Using SevenNet with SevenNet-0, we calculate the Young's modulus of 11 crystals with the cubic perovskite structure one at a time, until one reaches 58.57 GPa within 7.00 GPa.

Known values of the formation energy, taken from earlier calculations, are given for all candidates in the table.

| candidate | formation energy (eV/atom) |
|---|---|
| RbCdBr3 | -1.322 |
| AlInO3 | -1.889 |
| CsCdBr3 | -1.362 |
| RuPbO3 | -0.928 |
| HfSnO3 | -2.465 |
| TaZnO3 | -1.933 |
| ScInO3 | -1.817 |
| CsCdCl3 | -1.557 |
| CsCdF3 | -2.437 |
| RbMnH3 | 0.015 |
| BaTaO3 | -2.914 |

The choice is guided by earlier results for crystals with the cubic perovskite structure: where the formation energy is higher, the Young's modulus is mostly lower.

For AlInO3, the first candidate, the result is 183.88 GPa. Too high. Moving to a higher formation energy, we try RuPbO3 (-0.928 eV/atom) and get 55.85 GPa. After two runs, RuPbO3 gives 55.85 GPa, which meets the target of 58.57 GPa.